I am searching for the pressure that brings the lattice parameter a of Ti4O5 (I4/m) to 6.475 Å, within 0.020 Å. Each run is a GFN1-xTB calculation in tblite. The settings open to me are 0, 3, 6 and 12 GPa, and nothing else.

I started at 0 GPa and got 6.622 Å. Result is too high. From physics, pressure usually shortens the lattice parameters. Next I ran 3 GPa, and it gave 6.573 Å. Closer, but not there yet. Going further in the same direction, 6 GPa gives 6.529 Å. The last two runs, joined by a straight line, point to about 9.7 GPa. The closest I can take is 12 GPa, which gives 6.443 Å. The search ends here. 6.475 Å lies between what 6 GPa and 12 GPa give, and there is nothing available between them. Both results are outside tolerance. Closest: 12 GPa, 6.443 Å. Linear estimate for the target: about 9.8 GPa.